Which biaxial strain in the (0001) plane gives Zn2SeS (P3m1) the right mean nearest-neighbour distance

At which biaxial strain in the (0001) plane does Zn2SeS (P3m1) reach a mean nearest-neighbour distance of 2.374 Å, within 0.001 Å? We answer that by running Stillinger-Weber calculations in LAMMPS 22 Jul 2025. Keep in mind that the choices are -3.6, -2.4, -1.2 and 0 %. We can't do a run at any other setting.

We start at -2.4 % and get 2.368 Å.
The value so far is too low, and we know that stretching a crystal usually moves its atoms apart. That points us to 0 %, which gives 2.382 Å.
The linear estimate from the last two runs puts the target at about -1.4 %. At -1.2 %, the nearest option, we get 2.375 Å.
So we're within the tolerance, and that ends the search.